For KHf2BiO6 (Amm2), the biaxial strain in the (100) plane giving a strain normal to the plane of 0.445 % within 0.090 % is located with PBEsol calculations in VASP. Runs are restricted to -1.5, -0.75, +0.75 and +1.5 %, and no other settings can be used.

The first run, at -1.5 %, gives 0.918 %.

It is known that a crystal that is stretched in a plane usually gets thinner across it. With the current value too high, +0.75 % was therefore chosen next, and -0.424 % was obtained.

A straight line through the last two runs reaches the target at about -0.71 %. The nearest available setting is -0.75 %, which gives 0.451 %.

With 0.451 % at -0.75 %, the 0.445 % target is reached after three runs.